Finding a crystal with a target formation energy among crystals that contain gallium

The aim is to find, among 8 crystals that contain gallium, one with a formation energy of −0.2381 eV/atom to within 0.0500 eV/atom. I compute the formation energy for one candidate at a time using r2SCAN in VASP. I start from the volume per atom values of the candidates, known from earlier calculations and collected in the following table.

| candidate | structure | volume per atom (Å³) |
|---|---|---|
| ScGa3O6 | R3 | 10.22 |
| AlGa3TlSb5 | R3m | 30.62 |
| AlGa2Sb3 | Cc | 29.08 |
| Sc4AlGa2BN8 | P1 | 10.96 |
| GaCd2AgS4 | I-42m | 23.48 |
| Al2Ga3InP6 | P3m1 | 21.18 |
| AlGaIn2Sb2As2 | Cm | 28.66 |
| GaB2Sb3 | Imm2 | 21.31 |

Among crystals that contain gallium, a larger volume per atom has mostly gone with a higher formation energy in earlier results, and I rely on this to choose among the candidates.

The first candidate is Al2Ga3InP6, for which I obtain −0.5412 eV/atom. The value lies below the target, so I select GaCd2AgS4, with a larger volume per atom of 23.48 Å³. I find −0.7172 eV/atom. With GaCd2AgS4, the value moved away from the target. Evidently the volume per atom is not the only factor at play. With the result below the target, I move to AlGaIn2Sb2As2, whose volume per atom of 28.66 Å³ is larger. The calculation gives −0.3196 eV/atom. Following a straight line through the last two results, the target should lie near a volume per atom of 29.72 Å³. The closest remaining candidate, AlGa2Sb3 at 29.08 Å³, gives −0.2362 eV/atom. I therefore take this crystal as the one I was looking for, since its result meets the target within the tolerance. In total I made four runs.